### Mo4Te6SeS (single layer): finding the biaxial strain in its plane that gives a target film height

The question addressed by these PBEsol calculations in the unnamed plane-wave code is at which biaxial strain in its plane the film height of Mo4Te6SeS (single layer) equals 10.1 Å, within a tolerance of 0.1 Å. Only the settings -3, -1.5, 0, +1.5 and +3 % were available for the runs.

The first run, at -3 %, gives 11.1 Å.

The opening run sat at one end of the available settings, and the value it produced was too high. The remaining candidates all lie on one side, so 0 % comes next. Its result is 10.5 Å.

From the last two runs, a linear estimate puts the target at about +2.0 %. The closest setting available is +1.5 %, and there the result is 10.3 Å.

According to a straight line through the previous two runs, the target lies at about +3.0 %. At +3 %, the setting closest to this, the calculation gives 10.1 Å.

The value is close enough to the target, and the search ends after four runs.